Finding a target formation energy among crystals of space group P3m1 that contain selenium

Here we search 8 crystals of space group P3m1 that contain selenium for a formation energy of -0.3829 eV/atom, allowing 0.0100 eV/atom. The calculations use PBEsol+D3(BJ) in GPAW 26.7.0 and treat one candidate at a time.

The table below lists the mean atomic mass of each candidate, which is already known.

\begin{tabular}{lr}
\hline
candidate & mean atomic mass (u) \\
\hline
Ga4TeSe2S & 75 \\
Ga8Te2Se3S3 & 72 \\
Al4TeSe2S & 53 \\
Zn3SeS2 & 57 \\
Zn2SeS & 60 \\
Zn4TeSe2S & 72 \\
ZnCdHgSe3 & 103 \\
Cd3SnTeSe3 & 103 \\
\hline
\end{tabular}

Among crystals of space group P3m1 that contain selenium, a higher mean atomic mass has mostly gone together with a higher formation energy in earlier results. This helps us decide which candidate to try next. The calculation for Al4TeSe2S comes first and gives -0.5428 eV/atom. We are below the target, and a crystal with a higher mean atomic mass comes next: Zn4TeSe2S, at 72 u. Its result is -0.5605 eV/atom. This result for Zn4TeSe2S lies further from the target, which the rule of thumb did not predict. So the mean atomic mass is only part of the picture, and we carry on. Since the value is too low, the next candidate should have a higher mean atomic mass. We take ZnCdHgSe3, with 103 u, which gives -0.3879 eV/atom. This crystal is the one we were looking for, so the search ends here.